Finding the share of S replaced by Se at which YS (rock salt) reaches a target Debye temperature

The question is at which share of S replaced by Se the Debye temperature of YS (rock salt) reaches 300 K, within 4 K. This can be answered with calculations using PBEsol in VASP. Of all the settings one might want, only 0, 25, 50 and 75 % can actually be computed.

At 50 % the result is 322 K. This is too high. One run does not show which direction to move in, so the second run is at 75 %, giving 300 K. That counts as a match for the target, and the search is finished after two runs.